The search covers 10 crystals that contain mercury. Sought: a mean nearest-neighbour distance of 2.5217 Å within 0.0200 Å, calculated with MACE-MPA-0 in MACE, one candidate per run.

The table gives the known mean atomic mass of each candidate.

| candidate | structure | mean atomic mass (u) |
|---|---|---|
| Zn2HgSe3 | Imm2 | 94.7 |
| Zn3Hg3SeS5 | P3m1 | 86.4 |
| MgZnHgSe3 | Cm | 87.9 |
| MgHg3SO3 | P3m1 | 88.3 |
| HgSnSe2 | R-3m | 119.3 |
| ZnCd2Hg2Te5 | R3m | 132.9 |
| Cu4Hg2GeSnO8 | Amm2 | 60.9 |
| Zn4CdHg3Se8 | R3m | 100.5 |
| Ga2HgS4 | I-4 | 66.9 |
| ZnHg3Se2S2 | Cm | 111.2 |

Among crystals that contain mercury, those with a higher mean atomic mass have mostly had a larger mean nearest-neighbour distance in earlier results. The choice follows this trend. Run 1: Ga2HgS4. Result 2.3520 Å. Since the value is below the target, Zn3Hg3SeS5 follows, with its higher mean atomic mass of 86.4 u. It gives 2.4482 Å. From a linear estimate the target lies at a mean atomic mass of about 101.3 u. Zn4CdHg3Se8, with 100.5 u, comes nearest of those left and gives 2.5445 Å. Linear estimate from the last two results: mean atomic mass about 97.2 u. Closest remaining candidate Zn2HgSe3 (94.7 u) gives 2.5219 Å. That matches the target within tolerance. The search ends with this crystal.